Which of 12 crystals that contain palladium has a mean nearest-neighbour distance of 2.37 Å, within 0.02 Å? Candidates were calculated one at a time using MACE-MPA-0 in MACE 0.3.16. The table below gives the known mean atomic mass for every candidate.

| candidate | mean atomic mass (u) |
|---|---|
| PdAsSe (P2_13) | 86.77 |
| NiPd3Pt4Si8 (Pm) | 86.43 |
| CoPd2Si6 (Immm) | 48.92 |
| InAuPd3Sn (P3m1) | 124.96 |
| Hf2CoPd3Si4 (C222) | 84.75 |
| CaCoPdAs2 (I-4m2) | 71.05 |
| V4Pd5 (I4/mmm) | 81.76 |
| LuPd2Si2 (I4/mmm) | 88.80 |
| Co2PdRu2Si10 (R3m) | 47.15 |
| Pd4SiGe (Pmmn) | 87.73 |
| AuPdSn4Bi4 (C2) | 161.41 |
| In7Pd3 (Im-3m) | 112.30 |

For crystals that contain palladium, earlier results indicated that the mean nearest-neighbour distance was mostly larger where the mean atomic mass was higher. The search made use of this.

1. The first candidate was In7Pd3, with a mean nearest-neighbour distance of 2.82 Å.
2. To bring the value down, a lower mean atomic mass was needed. Co2PdRu2Si10, at 47.15 u, was calculated and returned 2.37 Å.

The requirement was met, and no further crystals were examined.